Which of 8 crystals of space group I-4m2 that contain lead has an elastic constant C44 of 26.40 GPa, within 0.80 GPa? To answer this, candidates are calculated one after another with MACE-MPA-0 in MACE. Values of mean nearest-neighbour distance from earlier calculations are collected for all candidates in the following table.

<table>
<tr><th>candidate</th><th>mean nearest-neighbour distance (Å)</th></tr>
<tr><td>ScPbSe2I</td><td>2.8171</td></tr>
<tr><td>Ge4Pb</td><td>2.5474</td></tr>
<tr><td>Si9Pb</td><td>2.4026</td></tr>
<tr><td>HfSi2PbO8</td><td>1.7420</td></tr>
<tr><td>Ge3SnPb2</td><td>2.7102</td></tr>
<tr><td>Si4Pb</td><td>2.4455</td></tr>
<tr><td>Si2Ge3Pb</td><td>2.4811</td></tr>
<tr><td>Ge5Sn2Pb3</td><td>2.7037</td></tr>
</table>

Among crystals of space group I-4m2 that contain lead, a larger mean nearest-neighbour distance has mostly come with a lower elastic constant C44 in earlier results. The search used this to decide which candidate to try.

HfSi2PbO8 is calculated first, with a result of 71.33 GPa. The result is above the target, so we choose a crystal with a larger mean nearest-neighbour distance, namely Ge4Pb (2.5474 Å). It gives 26.70 GPa. This crystal meets the target within the tolerance, which ended the search after two runs.